Biaxial strain in the (001) plane required for a target strain normal to the plane in Si7C (Cm)

The question is which biaxial strain in the (001) plane brings the strain normal to the plane of Si7C (Cm) to 0.529 %, with a tolerance of 0.100 %. It is answered with PET-OMat-S calculations in UPET. The available settings are limited to -1.5, -0.75, +0.75 and +1.5 %.

Starting at −1.5 %, the result is 1.077 %. The next run uses +0.75 % and gives −0.496 %. It was chosen because the value so far is too high and a crystal that is stretched in a plane usually gets thinner across it. The linear estimate from the last two runs is about −0.72 %. The closest setting that can be run is −0.75 %, and it gives 0.558 %. With this result the target of 0.529 % is met within the tolerance, after three runs in total.